## Tuning the lattice parameter a of TaSiSnC (Pmm2) by adjusting the pressure

Our target is a lattice parameter a of 2.943 Å for TaSiSnC (Pmm2), within 0.003 Å, and the setting to vary is the pressure. Each run is a PBEsol calculation in VASP. Only certain settings are open to the calculations here, namely 0, 2.5, 5, 7.5 and 10 GPa.

We begin at 0 GPa, which yields 2.960 Å. At this point the value is too high. It is well established that pressure usually shortens the lattice parameters, so 2.5 GPa is the sensible next step. It gives 2.944 Å. That lies within the tolerance, and no further runs are needed.